## A target effective hole mass among crystals that contain aluminium

We ask which of 10 crystals that contain aluminium has an effective hole mass of 0.304 mₑ, within 0.020 mₑ. We compute the effective hole mass for one candidate at a time with WC in FLEUR. Structural relaxation preceded these calculations and used PBE.

Previous calculations provide the band gap for all candidates. The table below collects them.

| candidate | band gap (eV) |
|---|---|
| YAlO3 (cubic perovskite) | 2.79 |
| AlGa3P4 (Cm) | 1.29 |
| AlGaInP3 (P3m1) | 0.88 |
| ScAl2GaN4 (P4mm) | 0.73 |
| AlGaIn2O6 (P-6m2) | 1.54 |
| Al4Sb3As (P-43m) | 0.67 |
| ScAl2GaN4 (P3m1) | 2.73 |
| Al2TlP3 (I-4m2) | 0.94 |
| Al3AsP2 (I-4m2) | 1.39 |
| AlGa2AsP2 (P3m1) | 1.16 |

Previous results on crystals that contain aluminium indicate that the effective hole mass is mostly larger where the band gap is larger. The search relies on this trend.

The search begins with Al2TlP3. Its effective hole mass is 0.207 mₑ.

The result is too low. We therefore pick a crystal with a larger band gap: AlGa2AsP2, at 1.16 eV. It gives 0.202 mₑ.

The result for AlGa2AsP2 moved away from the target, against the rule of thumb. The band gap is therefore not the only factor. The search continues. Since the value is below the target, we try Al3AsP2, with a larger band gap of 1.39 eV. This gives 0.298 mₑ.

Al3AsP2 yields 0.298 mₑ, which meets the target. The search required three runs.